Using VASP 6.6.1 and PBEsol, we search for the strain along [010] under uniaxial stress at which BaTiO3 (Amm2) reaches a band gap of 2.194 eV within 0.010 eV. Calculations are available only at the following settings: 0, +1, +2 and +3 %.

A first calculation at 0 % returns 2.097 eV.

Since the opening run sat at an end of the available settings and fell short of the target, the search can move in one direction only. The next candidate is +2 %, which yields 2.214 eV.

With the target between the values for 0 % and +2 %, we choose +1 % in between and find 2.159 eV.

No setting meets the target of 2.194 eV. Its value falls between the results for +1 % and +2 %, which are neighbours, but both miss it. Of the two, +2 % comes closest at 2.214 eV, and linear interpolation places the target at about +1.6 %.